**CaO (rock salt): share of O replaced by Se needed for a given band gap**

The share of O replaced by Se is sought at which the band gap of CaO (rock salt) comes to 3.42 eV, to within 0.08 eV. Runs use LDA with SIESTA. Calculations are available only at 0, 25, 50, 75 and 100 %.

First run: 100 %, giving 1.90 eV. A value below the target at the end of the range leaves only one direction open. The run with 50 % comes next and gives 1.92 eV. The change was in the right direction but too small. A run further on, at 25 %, gives 2.51 eV. Right direction, not far enough: the next run is at 0 %, giving 3.43 eV. With this run the target of 3.42 eV is reached within the tolerance, after four runs in all.